Finding the pressure that gives ZnHgSe2 (P3m1) a target lattice parameter c

The search looks for the pressure that brings the lattice parameter c of ZnHgSe2 (P3m1) to 27.53 Å within 0.02 Å, using r2SCAN calculations in VASP 6.6.1. Calculations can be run at 0, 1.5, 3 and 4.5 GPa and at no other settings.

Run 1 at 0 GPa: 27.70 Å.

It is known that pressure usually shortens the lattice parameters. As the value so far is too high, 1.5 GPa is chosen next and yields 27.53 Å.

That is close enough to 27.53 Å, and no further runs are made.